Which of 12 crystals that contain germanium has a minimum direct gap of 1.8 eV, within 0.1 eV? The minimum direct gap is calculated with HSE06 in VASP, one candidate at a time. Structures used here were relaxed beforehand with rVV10. Listed below: the known mean atomic mass of all candidates.

```
candidate    structure  mean atomic mass (u)
Sc2Ge2Te5        P-3m1                  97.0
Ge4Sn4Te9S3         P1                 100.5
Ge3Sn5O8            Cm                  58.7
GeSe              Pnma                  75.8
ScGe2SbTe5        P3m1                 105.6
Sc2GeSb2Te7       P3m1                 108.3
InGeBiTe4          R3m                 129.5
Ge2Sb2Te5        P-3m1                 114.1
GeSnBi4Te8        C2/m                 146.3
GeSb2Te2S2         R3m                  90.8
Ga2Ge2O5         P-3m1                  40.5
Y2Ge2Te5         P-3m1                 106.8
```

The choice is guided by earlier results for crystals that contain germanium: where the mean atomic mass is higher, the minimum direct gap is mostly smaller.

First up: InGeBiTe4, with a minimum direct gap of 1.1 eV.

With the value too low, GeSb2Te2S2 is tried next for its lower mean atomic mass of 90.8 u. Result: 0.8 eV.

The result for GeSb2Te2S2 moved away from the target, against the rule of thumb, so mean atomic mass is not all that counts. The search goes on. Since the result falls short of the target, Ga2Ge2O5 follows, with a lower mean atomic mass of 40.5 u, and yields 1.7 eV.

This crystal is the one sought, matching 1.8 eV. The search ends after three runs.